The task is to find the strain along [0001] under uniaxial stress at which the volume per atom of GaAl3N4 (P3m1) reaches 10.607 Å³, within 0.008 Å³. Calculations with r2SCAN in VASP 6.6.1 answer it. The search is limited to -0.8, 0, +0.8 and +1.6 %. Runs cannot be made at any other setting.

At 0 %, the first calculation gives 10.655 Å³. The value so far is too high. It is known that stretching a crystal usually gives it more volume. The next setting is therefore -0.8 %. It gives 10.602 Å³. The target is met at -0.8 %, with 10.602 Å³. In all, two runs were made.